### Among crystals that contain gallium, a crystal with the wanted band gap

The band gap of 13 crystals that contain gallium is calculated one by one with r2SCAN0 in the unnamed plane-wave code until one comes within 0.2 eV of 3.9 eV. Before these calculations, the structures were relaxed with PBE.

The mean atomic mass of each candidate is already known and is listed below.

| candidate | mean atomic mass (u) |
|---|---|
| ScAlGa2In2N6 (Cm) | 43.8 |
| Ga4SbAsP2 (R3m) | 67.2 |
| GaBSb2 (P-4m2) | 81.0 |
| LaSc2GaO6 (R3) | 39.5 |
| Ga2P3H3O9 (P6_3/m) | 22.3 |
| GaAgSe2 (I-42d) | 83.9 |
| GaInAg2Se4 (I-4) | 89.5 |
| Sc7GaN8 (C2/m) | 31.0 |
| GaInSbP (R3m) | 84.3 |
| AlGa5N6 (P3m1) | 38.3 |
| ScAl2GaIn2N6 (Cm) | 40.2 |
| ScGa5N6 (P3m1) | 39.8 |
| YGa5N6 (P3m1) | 43.5 |

Since earlier results for crystals that contain gallium show that those with a higher mean atomic mass mostly have a smaller band gap, the mean atomic mass of each candidate offered a guide to where its band gap would lie.

Starting with ScAlGa2In2N6, the calculation gives 3.2 eV.

This is too low, so a crystal with a lower mean atomic mass is next: LaSc2GaO6, whose mean atomic mass is 39.5 u. It gives 7.2 eV.

The last two results, joined by a straight line, point to a mean atomic mass of about 43.0 u. Running YGa5N6 (43.5 u), the nearest remaining, gives 3.5 eV.

With the value too low, a candidate with a lower mean atomic mass follows. ScGa5N6, whose mean atomic mass is 39.8 u, gives 4.0 eV.

This is the crystal sought, since its result meets the target of 3.9 eV.